This search determined the biaxial strain in the (001) plane at which the mean nearest-neighbour distance of LaRu4P12 (Im-3) equalled 2.336 Å within 0.001 Å, using PBEsol in GPAW 26.7.0. Calculations could be carried out only at -1.5, -1, -0.5 and 0 %.

The first run, at 0 %, gave 2.350 Å. It was known that stretching a crystal usually moves its atoms apart. As the value was too high, −0.5 % was chosen next, and it gave 2.343 Å. A straight line through the last two runs reached the target at about −1.00 %. The nearest available setting, −1 %, gave 2.336 Å. This met the tolerance, and the search stopped after three runs.